The question is at which thickness of a film with (0001) faces the electron affinity of AlN (P6_3/mmc) reaches 2.358 eV, within 0.010 eV. I answered it with LDA calculations in VASP. The crystal structures had been relaxed beforehand with PBE, a different method from the one used here. I can only run it at 6.3, 10.4, 14.6 and 18.8 Å.

Starting at 6.3 Å, I got 2.537 eV. My first run sat at the very end of the available settings. Its value came out too high. So the search can only move in one direction. I ran 14.6 Å next. The result is 2.290 eV.

The target is bracketed by 6.3 Å and 14.6 Å. A run at 10.4 Å, between the two, gives 2.365 eV. That is close enough to the target of 2.358 eV, and I stopped there.